Finding the share of Ta replaced by V that gives TaC (rock salt) a target volume per atom

Task: find the share of Ta replaced by V at which the volume per atom of TaC (rock salt) reaches 10.532 Å³, within 0.100 Å³. Each run calculates the volume per atom with HSE06 in the unnamed plane-wave code. The available settings are 0, 25, 50, 75 and 100 %. Runs at other settings are not possible.

Run 1 at 50 %: 10.009 Å³. The result lies below the target, and a single run gives no direction. The run at 75 % gives 9.387 Å³. Drawing a straight line through the last two runs puts the target at about 29 %. The run at 25 %, nearest to it, gives 10.548 Å³. The result lies within the tolerance of the target, and the search stops after three runs.

For reference, the runs described above are listed below in the order they were carried out.

| share replaced (%) | volume per atom (Å³) |
|---|---|
| 50 | 10.009 |
| 75 | 9.387 |
| 25 | 10.548 |